For TiTaAl2 (C2/m), I searched for the strain along [010] under uniaxial stress that gives a mean nearest-neighbour distance of 2.795 Å within 0.001 Å, using calculations with MACE-MPA-0 in MACE. My calculations are limited to the settings -1.5, -0.75, 0, +0.75 and +1.5 %.

I began with a run at -1.5 %, which gave 2.788 Å. The value so far was too low. Since stretching a crystal usually moves its atoms apart, I moved to 0 %, which gave 2.795 Å. That is close enough to the target of 2.795 Å, and the search ended after two runs.